For TiWO4 (Cmmm), the lattice parameter b is to be brought to 6.805 Å, within 0.003 Å, by varying the pressure. Calculations with r2SCAN in the unnamed plane-wave code supply the values. Calculations are available only at 0, 2, 4, 6 and 8 GPa.

A first calculation at 0 GPa yields 6.856 Å. It is established that pressure usually shortens the lattice parameters. With the value so far too high, the search continues at 2 GPa. The result is 6.838 Å.

A linear estimate from the last two results puts the target near 5.7 GPa. The closest setting available, 6 GPa, gives 6.804 Å. This is within the tolerance, and the search ends.